Density of FePt (R-3m) as a function of biaxial strain in the (0001) plane

At which biaxial strain in the (0001) plane does FePt (R-3m) attain a density of 14.926 g/cm³, to within 0.030 g/cm³? This was determined from MACE-MPA-0 calculations performed with MACE. Calculations are available only at the following settings: -3, -2, -1 and 0 %.

The first setting, −3 %, gives a value of 15.349 g/cm³.

Because stretching a crystal usually lowers its density, a value that is too high indicates on which side the target lies. The next run was therefore made at −1 % and yielded 14.999 g/cm³.

The previous change moved the value toward the target without reaching it. Proceeding further, to 0 %, yields 14.826 g/cm³.

The search ends without a setting that meets the tolerance. The target of 14.926 g/cm³ falls between the results obtained at −1 % and 0 %, which are adjacent among the available settings. The nearest value, 14.999 g/cm³, belongs to −1 %. A straight line between the two results would reach the target at about −0.6 %.